This exercise looks for a formation energy of -0.615 eV/atom, within 0.050 eV/atom, among 12 crystals of space group Im-3m. Candidates are run one after the other with PBEsol in CP2K. The table below lists the volume per atom of each candidate from earlier calculations.

```
candidate     volume per atom (Å³)
Ti4Co7Ge6                     12.9
Zr4Pt7Ge6                     16.9
Cs4CdPb3Br12                  39.6
Zr4Co7Ge6                     14.1
Al3Ni4Pt                      12.1
Zr4Ni7Ge6                     14.5
Al3Ni4Sn                      12.9
AlNi4Ge3                      12.5
InNi4Ge3                      13.5
Zr4Ir7Ge6                     16.1
Cs4Cd3PbBr12                  35.6
Ta4Co7Ge6                     13.2
```

Among crystals of space group Im-3m, a larger volume per atom has mostly gone with a lower formation energy in earlier results. The search uses this to choose candidates. We start with Ta4Co7Ge6 and obtain a formation energy of -0.263 eV/atom. This is too high, so the next candidate has a larger volume per atom: Zr4Ir7Ge6, with 16.1 Å³. It gives -0.750 eV/atom. Drawing a straight line through the last two results gives a volume per atom of about 15.3 Å³ for the target. Next, then, is Zr4Ni7Ge6 (14.5 Å³), with -0.650 eV/atom. This is the crystal the search was looking for.